The task is to find, among 14 crystals of the WC type, a crystal with a minimum optical phonon frequency of 566 cm⁻¹, within 20 cm⁻¹. Candidates are calculated one after another with PBEsol in VASP.

The following table gives the mean nearest-neighbour distance of the candidates, as obtained in earlier calculations.

\begin{tabular}{lr}
\hline
candidate & mean nearest-neighbour distance (Å) \\
\hline
LiAl & 2.82 \\
MoB & 2.26 \\
CrC & 2.02 \\
CrN & 2.00 \\
AlHg & 2.91 \\
WSi & 2.51 \\
NiAg & 2.67 \\
ZrSe & 2.72 \\
CoRh & 2.56 \\
ZnHg & 2.81 \\
ZrS & 2.61 \\
VSe & 2.49 \\
InP & 2.77 \\
ZrTe & 2.89 \\
\hline
\end{tabular}

For crystals of the WC type, earlier results indicate that a larger mean nearest-neighbour distance mostly goes with a lower minimum optical phonon frequency, and the choice of candidates is guided by this.

The first candidate is InP, and its minimum optical phonon frequency comes out as 141 cm⁻¹.

The result falls short of the target. The next candidate therefore has a smaller mean nearest-neighbour distance: CrC (2.02 Å), which gives 578 cm⁻¹.

Since this is within the tolerance, this crystal is the one that was looked for.